Using PBE in VASP, we calculated the formation energy for one candidate at a time in order to find which of 11 crystals that contain bismuth reaches −1.458 eV/atom within 0.060 eV/atom.

Prior calculations have established the volume per atom of all the candidates, and we summarise them as follows.

| candidate | structure | volume per atom (Å³) |
|---|---|---|
| Cs5Sr2Bi3 | I4/mmm | 53.0 |
| Sr2BiAsO6 | I4/m | 14.1 |
| NaLiBi2O6 | Cmmm | 13.8 |
| Fe2RuBiO6 | R3 | 11.9 |
| Sc2Al3BiO9 | Cmmm | 10.2 |
| Mn2BiSbO6 | Cm | 13.1 |
| ScBiSb2Te4Se2 | Pm | 33.4 |
| ScBi3O6 | P-3m1 | 16.5 |
| AlInBi2 | P3m1 | 36.6 |
| La2Y2Bi3Sb | Pmm2 | 33.8 |
| VBi2AsO8 | I-4 | 13.1 |

In previous work on crystals that contain bismuth, crystals with a larger volume per atom were found for the most part to have a higher formation energy. This observation informed the order in which candidates were examined.

The search started with NaLiBi2O6, yielding −1.054 eV/atom. To lower the value, a candidate with a smaller volume per atom was selected. Sc2Al3BiO9, with 10.2 Å³, gave −2.583 eV/atom. The result lies below the target. The next candidate, Mn2BiSbO6, has a larger volume per atom (13.1 Å³) and gave −1.427 eV/atom. This crystal thus satisfies the target of −1.458 eV/atom and concludes the search.